# NbMo3S8 (P-6m2): strain along [0001] under uniaxial stress required for a target volume per atom

For NbMo3S8 (P-6m2), the strain along [0001] under uniaxial stress giving a volume per atom of 17.68 Å³ within 0.02 Å³ is sought by calculation (PBE+D3(BJ), VASP). Available settings for the runs: -1.5, -0.75, 0, +0.75 and +1.5 %. No other values can be run.

Initial setting −0.75 %. Result: 17.43 Å³. With the value too low, +0.75 % is taken next, since stretching a crystal usually gives it more volume. Obtained: 17.68 Å³. That meets the target 17.68 Å³ within tolerance. Search stopped after two runs.